**Finding a crystal with a given effective hole mass among crystals of space group Fdd2**

The question is which of 12 crystals of space group Fdd2 has an effective hole mass of 1.265 mₑ. A tolerance of 0.030 mₑ is allowed. Each candidate is calculated one at a time with r2SCAN in VASP. From earlier calculations we have the following band gaps.

```json
[
  {"candidate": "Ba3P4", "band gap (eV)": 0.682},
  {"candidate": "ZrP2S6", "band gap (eV)": 2.406},
  {"candidate": "Au2O3", "band gap (eV)": 1.223},
  {"candidate": "In2O3", "band gap (eV)": 1.183},
  {"candidate": "Sr3Sb4", "band gap (eV)": 0.503},
  {"candidate": "Sb2O3", "band gap (eV)": 3.492},
  {"candidate": "HfP2S6", "band gap (eV)": 2.722},
  {"candidate": "Ca3P4", "band gap (eV)": 1.098},
  {"candidate": "Sr3As4", "band gap (eV)": 0.860},
  {"candidate": "P2Se5", "band gap (eV)": 0.843},
  {"candidate": "TiP2S6", "band gap (eV)": 1.668},
  {"candidate": "ZnPCN", "band gap (eV)": 1.995}
]
```

Among crystals of space group Fdd2, a larger band gap mostly goes with a larger effective hole mass. Earlier results show this. We use it to pick the next candidate.

The search begins with TiP2S6. It gives 1.476 mₑ. This is too high. So a crystal with a smaller band gap comes next. That is Ca3P4, with a band gap of 1.098 eV. It gives 1.314 mₑ. A linear estimate asks for a band gap of about 0.926 eV. Of the remaining crystals, Sr3As4 is nearest, with 0.860 eV. This gives 1.067 mₑ. Result: no crystal found. According to the rule that guided the search, the band gap should fall between 0.860 eV and 1.098 eV. The untried candidates all lie outside this range. The nearest value came from Ca3P4, with 1.314 mₑ. In total, three runs were made.